# Target mean nearest-neighbour distance of GaIn3Se3S (P3m1): scan over pressure

This search looked for the pressure at which GaIn3Se3S (P3m1) had a mean nearest-neighbour distance of 2.5624 Å, within 0.0020 Å. All runs used r2SCAN+D3(BJ) in the unnamed code. Only the settings 0, 1, 2 and 4 GPa were accessible to the calculations.

Starting at 0 GPa, the calculation returned 2.5682 Å. Because pressure usually brings the atoms closer together, a value that was too high pointed towards 2 GPa. The run at 2 GPa gave 2.5470 Å. A linear estimate from the last two runs put the target at about 0.5 GPa, so we ran at 1 GPa, the closest setting available. It gave 2.5571 Å. Both 0 GPa and 1 GPa were run, and their results bracketed 2.5624 Å without either falling inside the tolerance. The nearer one was 1 GPa, which gave 2.5571 Å. Joining the two results by a straight line suggested that the target would be met at about 0.5 GPa.